I look for the biaxial strain in the (001) plane that gives Si3GeO8 (Cmmm) an effective hole mass of 1.24 mₑ, within 0.01 mₑ. Method: PBE, run in VASP. All structures had been relaxed with PBEsol first. My choice is limited to -0.8, 0, +0.8 and +1.6 %.

First run, at +1.6 %: 1.34 mₑ. Since the first run sat at an extreme setting and gave too high a value, only one direction is left to search. The next run used +0.8 %. It gave 1.30 mₑ. Closer, not there yet. I continue to 0 % and get 1.26 mₑ. The last step went the right way, only not far enough. At -0.8 % the result is 1.24 mₑ. This is close enough to 1.24 mₑ. The search ends after four runs.

All runs described above are listed below in the order I made them.

```
strain (%),hole mass (mₑ)
1.6,1.34
0.8,1.30
0,1.26
-0.8,1.24
```